### Choice of biaxial strain in the (0001) plane for a target maximum zone-centre phonon frequency without LO shift of HfTiS4 (P-3m1)

Target: a maximum zone-centre phonon frequency without LO shift of 378 cm⁻¹ for HfTiS4 (P-3m1), within 2 cm⁻¹. The biaxial strain in the (0001) plane is varied, and each run is calculated with r2SCAN+D3(BJ) in GPAW. Calculations are available only at -2, -1, 0, +1 and +2 %.

The first run, at 0 %, gives 367 cm⁻¹. Since the value is too low and one point gives no direction, +1 % is tried next, giving 358 cm⁻¹.

A linear estimate from the last two runs gives about -1.2 %. The closest setting available is -1 %, which yields 377 cm⁻¹. The result meets the target of 378 cm⁻¹ within tolerance, so the search stops here, after three runs.